Which biaxial strain in the (001) plane brings the density of MgNb3 (Pm-3n) to 6.968 g/cm³, within 0.006 g/cm³? The answer is sought with PBEsol in GPAW. Calculations are available only at the following settings: -1, 0, +1 and +2 %.

The first run, at +1 %, gives 7.048 g/cm³. The value so far is too high. Since stretching a crystal usually lowers its density, the next run moves to +2 %, which gives 6.968 g/cm³. Here the result meets the tolerance, and the search ends.